To find which of 8 crystals of two elements reached an elastic constant C11 of 197 GPa, within 20 GPa, candidates were calculated singly with PBE in Quantum ESPRESSO.

Earlier calculations had already given the mean nearest-neighbour distance of each candidate, as listed below.

| candidate | mean nearest-neighbour distance (Å) |
|---|---|
| TiN (rock salt) | 2.124 |
| NbC (WC type) | 2.276 |
| GaRu (CsCl type) | 2.624 |
| LiBr (wurtzite) | 2.553 |
| MnPd (P4/mmm) | 2.717 |
| BN (wurtzite) | 1.567 |
| NbZn3 (Cu3Au type) | 2.780 |
| Si9Sn (I-4) | 2.390 |

Previous calculations on crystals of two elements had shown a tendency for the elastic constant C11 to be lower when the mean nearest-neighbour distance was larger. That tendency guided which candidate came next.

The search began with GaRu, which gave 296 GPa. With the result too high, the next pick was NbZn3, whose mean nearest-neighbour distance was larger at 2.780 Å. It gave 199 GPa. The match was close enough to 197 GPa, and the search among the crystals ended with this one.